Selection of a crystal with a given mean nearest-neighbour distance from a set of crystals of space group Pmm2

Calculations with r2SCAN in VASP are used to find, among 11 crystals of space group Pmm2, a crystal whose mean nearest-neighbour distance equals 2.67 Å to within 0.03 Å. Only one candidate is calculated at a time. For all candidates, the mean atomic mass is available beforehand. The values are listed below.

| candidate | mean atomic mass (u) |
|---|---|
| Cd4Hg4Te6SeS | 133 |
| Ta3NbO10 | 57 |
| AlInBiP | 95 |
| Si7Ge | 34 |
| Lu4CoSn8 | 131 |
| Sc2HfNbAg4 | 99 |
| HfTiTa2Si4 | 88 |
| ZrNbSiGe | 71 |
| ZrHfV2Si4 | 60 |
| BaHf2SnO6 | 71 |
| Ta3VW2N6 | 87 |

Candidates were chosen with reference to earlier results for crystals of space group Pmm2, which show that a higher mean atomic mass mostly goes with a larger mean nearest-neighbour distance.

The first candidate is Cd4Hg4Te6SeS, for which a mean nearest-neighbour distance of 2.72 Å is obtained.

Since the value is too high, the search moves to a lower mean atomic mass. For Sc2HfNbAg4, with 99 u, 2.90 Å is obtained.

The result for Sc2HfNbAg4 moved away from the target, contrary to the rule of thumb, so the mean atomic mass alone does not determine the outcome. The search is continued. As the value exceeds the target, a candidate with a lower mean atomic mass is chosen, namely ZrNbSiGe (71 u), which yields 2.66 Å.

This is within the tolerance of the target, 2.67 Å, and this crystal is therefore identified as the one sought. The search ended after three runs.